## A search for a given maximum zone-centre phonon frequency without LO shift among crystals that contain cadmium

Using UPET 0.3.1 with PET-OMat-S, candidates from 11 crystals that contain cadmium are calculated one by one until the maximum zone-centre phonon frequency without LO shift matches 331 cm⁻¹ within 20 cm⁻¹. Known from earlier calculations, the bulk modulus of each candidate is given in the following table.

| candidate | structure | bulk modulus (GPa) |
|---|---|---|
| MnAl9CdMo | P-6m2 | 72.9 |
| HfCdSeO2 | P4/mmm | 98.8 |
| CdCu2O3 | P6_3mc | 109.9 |
| Mg4CdO5 | I-4m2 | 108.8 |
| Mg2Zn5CdS8 | R3m | 61.5 |
| Cd3Hg3SeS5 | Cm | 49.7 |
| Zn3CdHgS5 | R3m | 59.3 |
| MgCdCu2O4 | R3m | 111.7 |
| ZnCdHgTe3 | Imm2 | 36.1 |
| LaCd | CsCl type | 41.8 |
| MgCdCuO3 | Cmcm | 107.5 |

For crystals that contain cadmium, the bulk modulus and the maximum zone-centre phonon frequency without LO shift mostly rise together in earlier results, with a higher bulk modulus going with a higher maximum zone-centre phonon frequency without LO shift. The choice below follows this. The first candidate is LaCd, with a maximum zone-centre phonon frequency without LO shift of 97 cm⁻¹. Too low. A higher bulk modulus is needed, so MnAl9CdMo (72.9 GPa) is next, giving 380 cm⁻¹. Next, a linear estimate from the last two results gives a bulk modulus of about 67.5 GPa, so Mg2Zn5CdS8 (61.5 GPa) is calculated. It gives 383 cm⁻¹. Moving to Mg2Zn5CdS8 took the value away from the target. Since bulk modulus does not tell the whole story, the search continues. Since the result is too high, we pick a crystal with a lower bulk modulus, namely Cd3Hg3SeS5 (49.7 GPa), and get 269 cm⁻¹. Taking a straight line through the last two points, the target falls at a bulk modulus of about 56.1 GPa. Nearest among the rest is Zn3CdHgS5 at 59.3 GPa, giving 321 cm⁻¹. This crystal matches the target of 331 cm⁻¹ within the tolerance, so it is the one we were looking for.